### Searching crystals with the half-Heusler structure for a given Fermi velocity

Among 12 crystals with the half-Heusler structure, I look for one with a Fermi velocity of 2.0 ×10⁵ m/s, allowing 0.3 ×10⁵ m/s either way. Each candidate is calculated separately with PBEsol in CP2K. I start from the mean nearest-neighbour distance of each candidate, known from earlier calculations:

```
candidate  mean nearest-neighbour distance (Å)
MgPdSb                                   2.750
CoMoSi                                   2.386
InNiSn                                   2.687
MnNiSb                                   2.545
LiMgBi                                   2.847
RuSiGe                                   2.510
NbCoSb                                   2.577
MgPdBi                                   2.822
AgHgO                                    2.514
PdPtSi                                   2.462
RuMoSi                                   2.503
InAuSn                                   2.879
```

Among crystals with the half-Heusler structure, a larger mean nearest-neighbour distance mostly goes with a higher Fermi velocity, as earlier results show. This tells me which candidate to try. I begin the search with AgHgO and obtain a Fermi velocity of 6.8 ×10⁵ m/s. Since the value is too high, I choose a crystal with a smaller mean nearest-neighbour distance, namely CoMoSi at 2.386 Å. Its result is 1.9 ×10⁵ m/s. This candidate is the one I wanted, found after two runs.